**Search among crystals that contain zinc for a given formation energy**

A search is made among 13 crystals that contain zinc for a formation energy of -1.115 eV/atom, within 0.060 eV/atom. One candidate at a time is calculated, with PBEsol in VASP. Earlier calculations give the following values of mean nearest-neighbour distance for the candidates.

| candidate | mean nearest-neighbour distance (Å) |
|---|---|
| Hf2Ti2ZnAu (Cm) | 2.79 |
| ZnAlRe2Mo2 (Cm) | 2.62 |
| ZnRh (CsCl type) | 2.58 |
| Zn3Cd3Te5S (Cm) | 2.59 |
| Zn4Ni (Im-3m) | 2.35 |
| Mn6ZnGaN2 (Fm-3m) | 2.02 |
| ZnGeBi2O6 (R3) | 2.01 |
| ZnIn2Se3S (Cm) | 2.44 |
| Zn2CuO3 (P3m1) | 1.96 |
| ZnSnTeC (R3m) | 2.21 |
| ZnCd3TeSe2S (Amm2) | 2.55 |
| MgZnAl3GaO8 (R3m) | 1.93 |
| ZnGeO3 (R3c) | 1.90 |

Among crystals that contain zinc, a larger mean nearest-neighbour distance has mostly gone with a higher formation energy in earlier results. The choice is guided by this.

1. ZnRh is calculated first. Its formation energy comes out as -0.361 eV/atom.
2. Above target, so the next candidate has a smaller mean nearest-neighbour distance: Zn4Ni at 2.35 Å, giving -0.020 eV/atom.
3. For Zn4Ni, the result went the wrong way, contrary to expectation from the mean nearest-neighbour distance. Other factors evidently play a part. The search is continued. To bring the result down, MgZnAl3GaO8 is calculated next, with a smaller mean nearest-neighbour distance of 1.93 Å. It gives -2.701 eV/atom.
4. A straight line through the last two results puts the target at a mean nearest-neighbour distance of about 2.18 Å. Of those left, ZnSnTeC comes nearest (2.21 Å) and gives 0.417 eV/atom.
5. The last two results, joined by a straight line, point to a mean nearest-neighbour distance of about 2.07 Å. Nearest among those left is Mn6ZnGaN2 (2.02 Å), which gives -0.366 eV/atom.
6. Since the last value exceeds the target, a candidate with a smaller mean nearest-neighbour distance is chosen. Zn2CuO3 (1.96 Å) gives -1.133 eV/atom.

This crystal is the one sought, and the search ends.